At what share of Ga replaced by Al does Ga3In2As5 (C2) reach a band gap of 1.70 eV, to within 0.05 eV? To find out, we run HSE06@PBE calculations in GPAW at several settings. We started from structures that had been relaxed with PBEsol. The settings available for a run are 0, 33.3, 66.7 and 100 %, and nothing in between.

The first run, at 0 %, gives 0.78 eV. With the first run at the end of the range already too low, every remaining candidate lies on one side. The workflow picks 33.3 % and obtains 1.11 eV. A straight line through the last two runs reaches the target at about 93 %. The nearest available setting is 100 %, which gives 1.72 eV. That is close enough to 1.70 eV, and the search ends after three runs.